## Screening sheets that contain zirconium by ionisation energy

The task is to find, among 13 sheets that contain zirconium, a crystal whose ionisation energy is 6.39 eV to within 0.05 eV. I run HSE06@PBE calculations in GPAW 26.7.0 for one candidate after another. All structures come from an earlier relaxation with r2SCAN+D3(BJ). From earlier calculations I already know the band gap of each candidate:

| candidate | form | band gap (eV) |
|---|---|---|
| ZrS3 | single layer | 2.176 |
| Zr3Se2S4 | single layer | 1.921 |
| Zr2Hf3S10 | single layer | 2.199 |
| ZrHf4Se10 | 2 layers | 1.330 |
| ZrHf2Te2S4 | single layer | 1.374 |
| ZrSn3S8 | single layer | 1.806 |
| ZrSn2S6 | single layer | 1.941 |
| ZrHfSe3S | single layer | 1.395 |
| ZrHfSn2S8 | single layer | 2.252 |
| ZrBrN | single layer | 3.149 |
| ZrHfSe4 | 2 layers | 1.286 |
| ZrS2 | single layer | 2.222 |
| Zr2HfSe6 | 2 layers | 1.319 |

Earlier results on sheets that contain zirconium link a larger band gap to a higher ionisation energy in most cases, and I rely on that when picking candidates. For ZrHf2Te2S4, the first crystal I calculate, the result is 5.98 eV. The result lies below the target. Next I take ZrSn3S8, with a larger band gap of 1.806 eV, and obtain 7.25 eV. If I draw a straight line through the last two results, the target falls at a band gap of about 1.513 eV. The closest remaining candidate is ZrHfSe3S, at 1.395 eV, and it yields 6.16 eV. My three runs did not turn up the crystal I was after. Judging by the results and by the rule that steered the search, its band gap ought to lie between 1.395 eV and 1.806 eV. I have no untried candidate there, so I stop. The best I found was ZrHfSe3S, at 6.16 eV.